Volume per atom of RbInH8N4 (P4/n) as a function of biaxial strain in the (001) plane

The aim is to find the biaxial strain in the (001) plane for which RbInH8N4 (P4/n) has a volume per atom of 11.06 Å³, with a tolerance of 0.02 Å³. Each run is a calculation with PBEsol in VASP. Calculations are available only at the following settings: -1.5, -0.75, 0, +0.75 and +1.5 %.

At 0 %, the first run gives 11.16 Å³.

At this point the result is too high. It is known that stretching a crystal usually gives it more volume. The search therefore continues with -1.5 %, and the value becomes 10.96 Å³.

From a linear estimate based on the last two runs, the target should lie at about -0.75 %. Running at -0.75 %, the closest available setting, gives 11.05 Å³.

Since this is within the tolerance, the search is complete.

The runs described so far are summarised below, in the order in which they were made.

| strain (%) | volume per atom (Å³) |
|---|---|
| 0 | 11.16 |
| -1.5 | 10.96 |
| -0.75 | 11.05 |